Question: which of 12 crystals that contain tantalum reaches a band gap of 2.611 eV, within 0.200 eV? Candidates are taken one by one and calculated with HSEsol in VASP 6.6.1. These values rest on structures relaxed earlier with PBEsol. Below, the candidates are listed with their known mean atomic masses.

```
candidate     structure  mean atomic mass (u)
YTaO4             P-4m2                    56
TaTlCu2S4          Ama2                    80
Sc2TaNbO8            P2                    41
TaPb2BiO6          Amm2                    90
TaAlO4            P-4m2                    45
Mg4Ta2O9          P-3c1                    40
Ba2ScTaO6          Pmm2                    60
NaTa2BiO6         Fm-3m                    69
TaAs        zinc blende                   128
TaCoSn     half-Heusler                   120
Ta3AgO8            Pmmn                    65
LaTaO4            P-4m2                    64
```

Earlier results for crystals that contain tantalum show that those with a higher mean atomic mass mostly have a smaller band gap. This guides the choice of the next candidate. Candidate 1 is TaAlO4. The calculation gives 4.479 eV. Since the value lies above the target, we take TaTlCu2S4, whose mean atomic mass is higher at 80 u. Its result is 2.571 eV. This crystal is the one that was looked for, so the search stops here.